The aim is to find the pressure for which Ga2TeSe (P-6m2) has a volume per atom of 24.558 Å³, to within 0.200 Å³. Calculations with MACE-MPA-0+D3(BJ), carried out in MACE, serve this purpose. The set of permitted settings comprises 0, 2, 4 and 8 GPa and nothing beyond these.

An initial calculation at 8 GPa yields 22.986 Å³.

The result so far is too low. The relation that pressure lowers the volume per atom determines the side on which the search continues, and the calculation at 4 GPa yields 24.698 Å³. This agrees with the target within the tolerance, so no further calculation is required.